For CaHfN2 (R-3m), the task is to tune the share of Hf replaced by Zr until the lattice parameter c is 16.6592 Å, within 0.0010 Å. Each setting is calculated with PBEsol in the unnamed plane-wave code. Only the settings 0, 33.3, 66.7 and 100 % are available for runs.

At 100 %, the starting point, the result is 16.6678 Å. The first run already used the setting at the end of the range, and its value came out too high. Only settings on one side remain, so the next run used 33.3 %, which gave 16.6493 Å.

A straight line through the last two runs reaches the target at about 69 %. The nearest setting available is 66.7 %, and it gives 16.6591 Å. The value is within the tolerance, and we stopped the search at this point, after three runs in total.